Target: an electronic permittivity of 9.076 for NaLi2Bi3S6 (C2/m), within 0.020. Setting: biaxial strain in the (010) plane. Method: PBE in the unnamed plane-wave code. Calculations are available only at -1.5, 0, +1.5 and +3 %.

A first run at +1.5 % yields 8.937. The value lies below the target. A second run, at +3 %, gives 8.827 and shows the direction. The last two runs suggest, by a straight line, about -0.4 %. The closest setting we can use is 0 %. It yields 9.067. At 0 %, the result is 9.067. This is within the tolerance. The search needed three runs.